For a set of 15 crystals that contain lead, a candidate with a bulk modulus of 70 GPa, within 2 GPa, was sought. The calculations were performed with UPET 0.3.1 and PET-OMat-S, one candidate at a time.

For each candidate, the mean nearest-neighbour distance obtained in earlier calculations is summarized in the table below.

\begin{tabular}{lrr}
\hline
candidate & structure & mean nearest-neighbour distance (Å) \\
\hline
Al7Pb & P4/mmm & 2.88 \\
Ge2SnPbAs2P2 & Cm & 2.58 \\
La5Pb3Br & P6\_3/mcm & 3.29 \\
CdPbSe2 & P4/mmm & 3.00 \\
K4PbP2 & R-3m & 3.09 \\
Pd5Pb3 & Pbam & 2.79 \\
SiGe10Pb & P1 & 2.53 \\
MnPb2TeSe2 & P3m1 & 2.95 \\
GePb6C5 & Cm & 2.36 \\
CaMnPb & P4/nmm & 3.02 \\
Pb5TeS4 & C2/m & 3.00 \\
SrMnPb2 & I4/mmm & 3.09 \\
Au4SnPbP4 & Amm2 & 2.41 \\
Mg3Sn2PbSe3S3 & Cm & 2.76 \\
Ag2Pb3 & P-3m1 & 3.07 \\
\hline
\end{tabular}

For crystals that contain lead, earlier results indicate that the bulk modulus is mostly lower when the mean nearest-neighbour distance is larger. This relation was applied in selecting the candidates. The calculation for MnPb2TeSe2, chosen as the first candidate, yielded 43 GPa. The value being below the target, the next candidate was SiGe10Pb, which has a smaller mean nearest-neighbour distance (2.53 Å). It gave 46 GPa. As the value was too low, GePb6C5 was taken next because of its smaller mean nearest-neighbour distance of 2.36 Å. A value of 69 GPa was obtained. Since this result lies within the tolerance, the search was concluded with this crystal.